At which biaxial strain in the (100) plane does the in-plane stress of Al2GaInO6 (Cm) come to −7.84 GPa, within 0.80 GPa? We answer this with PBE calculations in VASP 6.6.1. We can only run the calculation at -3, -1.5, +1.5 and +3 %.

The starting point is +1.5 %, with a result of 3.69 GPa.

So far the result is too high. We know that more stretching needs more tensile stress, and that points the search toward −1.5 %. The run with −1.5 % gave −3.98 GPa.

Following a straight line through the last two runs, the target falls at about −3.0 %. So the next run is at −3 %, the nearest available setting, giving −8.30 GPa.

That falls within the tolerance, which finishes the search after three runs.

Here is a summary of all the runs above, listed in the order we ran them.

```
strain (%)  in-plane stress (GPa)
1.5                          3.69
−1.5                        −3.98
−3                          −8.30
```